## Biaxial strain in the (001) plane needed for a chosen volume per atom in ZnBi2O6 (P4_2/mnm)

At what biaxial strain in the (001) plane does the volume per atom of ZnBi2O6 (P4_2/mnm) reach 14.134 Å³, within 0.030 Å³? Calculations with PET-OMat-S in UPET 0.3.1 were used to find out. Calculations are available only at the following settings: 0, +1, +2 and +3 %.

Starting from 0 %, the first result is 13.569 Å³.

The value so far is too low. Since stretching a crystal usually gives it more volume, the next setting to try is +2 %, which gives 13.925 Å³.

A straight-line estimate through the last two runs lands at about +3.2 %. Since +3 % is the nearest available setting, that was run next, giving 14.117 Å³.

The search is finished: the result lies within the tolerance, reached in three runs.